At which pressure does the mean nearest-neighbour distance of K2Se (antifluorite) reach 3.2899 Å? We allow a tolerance of 0.0080 Å and find the answer with PBE calculations in VASP. It helps to know from the start that runs are possible only at 0, 1, 2 and 3 GPa and at no setting in between.

The first run, at 0 GPa, gives 3.3569 Å. Let us use what we know from physics. The current value is too high, and pressure usually brings the atoms closer together. That points us toward 2 GPa, and the calculation gives 3.2463 Å.

A straight line through the last two runs reaches the target at about 1.2 GPa. The nearest setting available is 1 GPa, and it gives 3.2950 Å. This is close enough to the target of 3.2899 Å, so the search ends after three runs.